Which biaxial strain in the (001) plane brings the density of states near the Fermi level of LaNbAlPbO6 (F-43m) to 0.46 states/eV per atom, give or take 0.01 states/eV per atom? Runs with r2SCAN in VASP settle it. The available runs cover -4.5, -3, -1.5 and 0 % and nothing in between.

We start at 0 % and obtain 0.53 states/eV per atom. An extreme setting was tried first, and the result was too high. The settings on the far side of it do not exist, so the search turns to -1.5 %. This run gives 0.50 states/eV per atom. Treating the change between the last two runs as linear, we expect the target near -3.5 %. The run at -3 %, the nearest available, gives 0.46 states/eV per atom. This result falls inside the tolerance, and the search stops here.